For GaInTeS (Fmmm), we searched for the pressure at which the volume per atom equals 27.8 Å³ to within 0.2 Å³, using PET-OMat-S as implemented in UPET. Only the settings 0, 1, 2, 3 and 4 GPa are accessible in these calculations.

The search begins at 0 GPa, with a result of 28.3 Å³. Our value is too high. We know that pressure lowers the volume per atom, so the next setting to try is 2 GPa, and it yields 26.1 Å³. With the target between the values at 0 GPa and 2 GPa, the next setting is 1 GPa, between the two, giving 27.1 Å³. The search ends without a setting that satisfies the tolerance. Although the target of 27.8 Å³ falls between the results at 0 GPa and 1 GPa, both miss it by more than the tolerance. The nearer result is that of 0 GPa, at 28.3 Å³, and interpolating linearly gives about 0.4 GPa.